For GeSnO4 (Cmmm), the strain along [100] under uniaxial stress is varied until the minimum direct gap comes within 0.01 eV of 0.74 eV. All runs use PW91 in FLEUR MaX-R8.1. PBEsol was used for the preceding structure relaxation. The choice of setting is limited to 0, +1.5, +3 and +4.5 %.

The first run, at 0 %, gives 0.99 eV. The first run sat at the edge of the available settings. It came out too high. Settings on only one side are left to try. The run with +1.5 % gives 0.90 eV. The next setting comes from a straight line through the last two runs, which gives about +4.2 %. The nearest available choice is +4.5 %. The run there gives 0.74 eV. The search ends here, after three runs. The result is within the tolerance.